Finding the pressure that gives NaScO2 (R-3m) a set lattice parameter a

Question: at which pressure does the lattice parameter a of NaScO2 (R-3m) reach 3.107 Å, within 0.002 Å? Answered with LDA calculations in CP2K. Calculations can be done at 0, 2, 4 and 8 GPa only.

Initial setting 8 GPa gives 3.062 Å. Current value: too low. It is known that pressure usually shortens the lattice parameters. This points to 2 GPa as the next setting, and it gives 3.095 Å. Drawing a straight line through the last two results gives about −0.2 GPa. 0 GPa is the nearest setting and yields 3.108 Å. That lies close enough to the target of 3.107 Å, and the search stops here after three runs.